The task is to find the strain along [110] under uniaxial stress at which the volume per atom of Cs2PtCl6 (Fm-3m) reaches 28.993 Å³, within 0.020 Å³. We answer it with WC calculations in SIESTA. Calculations are available only at -0.8, 0, +0.8 and +1.6 %, so the answer has to be chosen from among these settings.

A first calculation at 0 % yields 28.878 Å³.

The result up to now is too low. It is known that stretching a crystal usually gives it more volume, so the setting should be changed in that sense, and we therefore try +0.8 %, obtaining 28.988 Å³. The result agrees with 28.993 Å³ to within the tolerance, and no further runs are needed.